### A target minimum direct gap among sheets that contain tungsten

We seek a crystal among 10 sheets that contain tungsten with a minimum direct gap of 1.54 eV, within 0.03 eV. The minimum direct gap is computed for one candidate at a time. The calculations use LDA in SIESTA 5.4.2.

The mean nearest-neighbour distance of every candidate is known from earlier calculations. It is shown below.

| candidate | form | mean nearest-neighbour distance (Å) |
|---|---|---|
| W2TeSe3 | single layer | 2.57 |
| W2Se3S | 2 layers | 2.46 |
| W2MoSe6 | single layer | 2.53 |
| WTeS | single layer | 2.51 |
| WSe2 | 4 layers | 2.54 |
| W2MoTe6 | single layer | 2.72 |
| Cu2WS4 | 2 layers | 2.24 |
| WS2 | single layer | 2.39 |
| WTeSe | 2 layers | 2.60 |
| W2MoSe3S3 | 2 layers | 2.43 |

The choice rests on earlier results for sheets that contain tungsten. There, a larger mean nearest-neighbour distance mostly comes with a smaller minimum direct gap. WTeS is calculated first. Its minimum direct gap is 1.71 eV. Too high. The next candidate needs a larger mean nearest-neighbour distance. We take W2TeSe3, at 2.57 Å. The result is 1.53 eV. Target reached: W2TeSe3 gives 1.53 eV. In total, two runs were made.